We look for the pressure that brings the band gap of AlB3PN3 (Pmm2) to 1.11 eV, with a tolerance of 0.01 eV. Each run uses PBEsol+D3 in PySCF. A separate PBE+D3(BJ) relaxation fixed the crystal structures before this step. Only the settings 0, 1.5, 3 and 4.5 GPa are available for runs.

At 0 GPa, the first calculation yields 1.31 eV. The first value is too high, and the setting behind it already lies at the edge of the range. The remaining candidates all lie on one side, and 3 GPa comes next. It yields 1.11 eV. The value is within the tolerance, and the search ends after two runs.